# Target band gap within crystals of space group Imm2: candidate search

The band gap is calculated with HSE06 in VASP 6.6.1 for one candidate at a time, until one of 12 crystals of space group Imm2 gives 3.1 eV within 0.1 eV. The crystal structures were relaxed with PBEsol before these calculations.

The candidates are listed with their known mean atomic mass.

```
candidate     mean atomic mass (u)
Cd3Pb5O8                      93.8
Na3P2NO6                      20.1
GaIn2AsP2                     72.7
Al2B3As2P3                    32.9
MgZn2CdGe2O8                  38.6
ZrSiGeSnO8                    36.6
Al3B2As3P2                    38.9
Sc2GeTe2Se2                   82.2
Ge3Pb5O8                      86.4
Zr2SiGeO8                     34.3
Na3PN2O6                      18.7
Al2GaAs3                      58.1
```

Among crystals of space group Imm2, a higher mean atomic mass has mostly been found together with a smaller band gap in earlier calculations, and the search is guided accordingly.

A band gap of 1.3 eV is obtained for GaIn2AsP2, the first candidate. Too low. A lower mean atomic mass is chosen next, that of ZrSiGeSnO8 (36.6 u), which yields 3.8 eV. A linear estimate from the last two results places the target near a mean atomic mass of 46.7 u. The closest remaining candidate, Al3B2As3P2 at 38.9 u, yields 1.1 eV. This is too low, so a crystal with a lower mean atomic mass is taken next: MgZn2CdGe2O8, with 38.6 u. It gives 3.1 eV. With four runs made in total, this crystal is identified as the one sought.